**RbKS3 (Cmc2_1): dependence of the uniaxial stress on strain along [001] under uniaxial stress**

Target: a uniaxial stress of 0.260 GPa (tolerance 0.050 GPa) for RbKS3 (Cmc2_1), adjusted through the strain along [001] under uniaxial stress. Method: PBEsol, VASP 6.6.1. The computed settings are restricted to -3, -1.5, +1.5 and +3 %.

Starting at +3 %, the calculation gives 0.431 GPa.

The result is too high. The side of the next step is fixed by the fact that more stretching needs more tensile stress, and the run at −1.5 % gave −0.279 GPa.

The last two results, connected by a straight line, meet the target at about +1.9 %. At +1.5 %, the closest available setting, the result is 0.234 GPa.

This is within the tolerance, and the search ends after three runs.

The following table lists all runs in chronological order.

| strain (%) | uniaxial stress (GPa) |
|---|---|
| 3 | 0.431 |
| −1.5 | −0.279 |
| 1.5 | 0.234 |